### Search among crystals of space group Fm-3m for a crystal with a specified net spin moment per atom

To identify a crystal with a net spin moment per atom of 0.200 μB (tolerance 0.040 μB) among 11 crystals of space group Fm-3m, LDA (VWN) calculations were run in FLEUR MaX-R8.1 for one candidate at a time. Structural relaxation had been carried out beforehand with PBEsol, and those structures were used without change.

Values of the density of states near the Fermi level from earlier calculations are given for all candidates in the table that follows.

| candidate | DOS within 0.2 eV of the Fermi level (states/eV per atom) |
|---|---|
| Sr2FeWSe6 | 0.823 |
| BaSrRu2O6 | 0.784 |
| Sr2FeMoSe6 | 0.938 |
| Ru3Si | 1.492 |
| Ba2RuSnO6 | 0.460 |
| AlFe3 | 1.035 |
| Ba2TiRuO6 | 0.454 |
| Cs2TiInH6 | 0.631 |
| Fe3Si | 0.985 |
| FeNi6Pt | 1.170 |
| Mn3Si | 1.146 |

Earlier results for crystals of space group Fm-3m showed that those with a higher density of states near the Fermi level mostly had a larger net spin moment per atom. This guided the choice of candidates. A first calculation for Ba2TiRuO6 yielded a net spin moment per atom of 0.144 μB. As the last result was too low, the search moved to a higher density of states near the Fermi level and took Ba2RuSnO6 (0.460 states/eV per atom), giving 0.207 μB. This crystal was therefore the one sought, and the search ended.